The volume per atom of HfWO5 (Pm) was to be brought to 14.7 Å³, within 0.1 Å³, by choosing the biaxial strain in the (100) plane. Each run used CHGNet 0.3.0 in the chgnet package. Runs were possible only at -3, -1.5, 0, +1.5 and +3 %.

Run 1 was made at -3 % and gave 13.6 Å³. It is known that stretching a crystal usually gives it more volume. Because the current value was too low, 0 % was chosen next. It gave 14.2 Å³. A straight line through the two latest runs gave about +2.5 % for the target, so the next run was at +3 %, the closest available. It gave 14.8 Å³. The tolerance was met at this point, and the search for 14.7 Å³ was complete.